We want to find which of 10 crystals that contain iron has a density of 7.61 g/cm³, within 0.20 g/cm³. We calculate the density for one candidate at a time with PBEsol in VASP.

The table below lists the known mean atomic mass of each candidate.

| candidate | structure | mean atomic mass (u) |
|---|---|---|
| TiFe3 | Cu3Au type | 53.9 |
| Ta2MnFe | P4/mmm | 118.2 |
| Cd4Fe4CO | Pmmm | 70.1 |
| Fe2Ni3Pd2Pt | Pmm2 | 87.0 |
| Al2Fe4Co | R-3m | 48.0 |
| NaLaTaFeO6 | F-43m | 49.5 |
| LaFe3B4O12 | R32 | 27.1 |
| Fe7CoNi6 | P4/mmm | 57.3 |
| FeCo7 | P4/mmm | 58.5 |
| MnFeCoNi | Pmmm | 57.1 |

Earlier results show a trend for crystals that contain iron. When their mean atomic mass is higher, their density is mostly higher as well, so I let this guide the choice.

The first candidate is Fe7CoNi6, and its density is 8.87 g/cm³. This is above the target, so we pick a crystal with a lower mean atomic mass next: Al2Fe4Co, with a mean atomic mass of 48.0 u. It gives 7.12 g/cm³. From a linear estimate based on the last two results, we expect the target near a mean atomic mass of 50.6 u. The nearest remaining candidate is NaLaTaFeO6, at 49.5 u, which yields 7.26 g/cm³. With the result below the target, we turn to a higher mean atomic mass. The candidate TiFe3 has a mean atomic mass of 53.9 u and gives 7.80 g/cm³. The search stops here, after four runs, because this crystal meets the target closely enough.